# Finding the pressure that gives CoSi2 (fluorite) a wanted mean nearest-neighbour distance

Calculations with r2SCAN in VASP 6.6.1 are used to determine the pressure at which the mean nearest-neighbour distance of CoSi2 (fluorite) comes to 2.2875 Å, within a tolerance of 0.0010 Å. The settings available for the runs are limited to 0, 1.5, 3, 4.5 and 6 GPa.

At 0 GPa, the initial run gives a value of 2.3008 Å. The result up to this point is too high. It is known that pressure usually brings the atoms closer together, so the setting has to be shifted accordingly, and with 3 GPa the calculation gives 2.2896 Å. The last step went the right way but not far enough, so the next run is at 6 GPa, further on. It gives 2.2792 Å. Since the runs at 3 GPa and 6 GPa bracket the target, we choose 4.5 GPa, which lies between them, and obtain 2.2843 Å. In the end, no setting qualifies. The target of 2.2875 Å falls between the results for the adjacent settings 3 GPa and 4.5 GPa, and both lie outside the tolerance. The closest result belongs to 3 GPa, namely 2.2896 Å, and linear interpolation between the two indicates that the target would be met at about 3.6 GPa.